## Search over share of Mo replaced by W for a target volume per atom in NbMo2 (CdI2 type)

Sought here is the share of Mo replaced by W at which NbMo2 (CdI2 type) attains a volume per atom of 16.468 Å³, within 0.010 Å³, as calculated with PBE in VASP. Runs are restricted to 0, 25, 50, 75 and 100 %, and no intermediate settings can be computed.

Starting at 25 %, the calculation yields 16.517 Å³.

Since the value is too high and the direction is not yet known, a second run follows at 0 %, giving 16.465 Å³.

The target of 16.468 Å³ is met within the tolerance, and no further runs are needed.

An interpolation between the runs places exactly 16.468 Å³ at about 1.4 %.